## Search over biaxial strain in the (100) plane for a chosen density of Zr2Ni (I4/mcm)

Calculations with r2SCAN in VASP were used to find at which biaxial strain in the (100) plane the density of Zr2Ni (I4/mcm) came to 7.23 g/cm³, within 0.01 g/cm³. Calculations could be carried out only at -1.5, 0, +1.5 and +3 %.

Starting at 0 %, the calculation returned 7.30 g/cm³. The value so far was too high. Since stretching a crystal usually lowers its density, the next run used +3 %, which gave 7.15 g/cm³. A linear estimate from the last two runs gave about +1.4 %, and the calculation was therefore made at +1.5 %, the nearest setting, yielding 7.23 g/cm³. This met the tolerance, and the search stopped after three runs.

Each of the runs described above appears in the table below, in the order in which it was made.

```
strain (%)  density (g/cm³)
0                      7.30
3                      7.15
1.5                    7.23
```